**Finding the pressure that gives Ru2AsS (Pmm2) a set density**

The task: find the pressure that gives Ru2AsS (Pmm2) a density of 9.207 g/cm³, within 0.030 g/cm³. We calculate with LDA in the unnamed plane-wave code. The runs exist for 0, 5, 10 and 15 GPa, and for no other settings.

We start at 0 GPa. The result is 8.778 g/cm³.

Our current result is too low. Because pressure raises the density, we choose 10 GPa next. That run gives 9.213 g/cm³. We are within the tolerance now, and the search stops after two runs.